Tuning the in-plane stress of PdSi (Pnma) by biaxial strain in the (001) plane

We look for the biaxial strain in the (001) plane that brings the in-plane stress of PdSi (Pnma) to 1.33 GPa, to within 0.30 GPa, with PBE calculations run in SIESTA. Only -1.5, -0.75, +0.75 and +1.5 % are available as settings for the runs.

Starting point: −1.5 %, giving −2.99 GPa. So far the result is too low, and more stretching needs more tensile stress. The search therefore moves to +0.75 % and obtains 1.41 GPa. The result is close enough to 1.33 GPa, and the search ends here. Interpolation between runs puts the exact value of 1.33 GPa at about +0.709 %.